**Dependence of the density of Ni8SiGe7 (Pm) on biaxial strain in the (001) plane**

For Ni8SiGe7 (Pm), we seek the biaxial strain in the (001) plane giving a density of 7.941 g/cm³, with a tolerance of 0.008 g/cm³, from PBEsol calculations carried out in GPAW 26.7.0. Calculations are available only at 0, +0.8, +1.6 and +2.4 %.

Starting at 0 %, we obtain 8.052 g/cm³. The value so far is too high. Since stretching a crystal usually lowers its density, the next run used +0.8 %, which gave 7.993 g/cm³. The linear estimate from the last two runs places the target near +1.51 %. We run at +1.6 %, the closest available setting, and obtain 7.940 g/cm³. The target of 7.941 g/cm³ is thus met within the tolerance, and the search stops here.